### Determination of the biaxial strain in its plane at which MgSnSeS (single layer) attains a prescribed mean nearest-neighbour distance

For MgSnSeS (single layer), the biaxial strain in its plane is sought at which a mean nearest-neighbour distance of 2.602 Å is obtained, with a tolerance of 0.002 Å. All runs were carried out with PET-OMat-S in UPET. Only the settings 0, +0.75, +1.5 and +2.25 % could be sampled in the runs.

The initial run is performed at 0 % and gives 2.566 Å. Because stretching a crystal usually moves its atoms apart, and the current value is too low, the search was moved to +0.75 %. There, 2.578 Å was obtained. The last two runs define a straight line that meets the target near +2.25 %. The closest setting that can be used is +2.25 %, which gives 2.603 Å. This result meets the target within the tolerance. The search was accordingly concluded, three runs having been made in all.

A complete list of the runs, arranged in the sequence in which they were carried out, is given in the table below.

```
strain (%)  mean nearest-neighbour distance (Å)
0                                         2.566
0.75                                      2.578
2.25                                      2.603
```